The task is to find the pressure at which the density of Al3BN4 (P3m1) reaches 3.398 g/cm³, within 0.004 g/cm³. This is answered by calculations with LDA in ABINIT. Calculations can be carried out only at the following settings: 0, 2, 4 and 6 GPa.

Starting at 4 GPa, the calculation gives 3.427 g/cm³. With the value too high, the choice of the next setting follows from physics: pressure raises the density. The run at 2 GPa gives 3.399 g/cm³. This result is acceptable within the tolerance, which ends the search.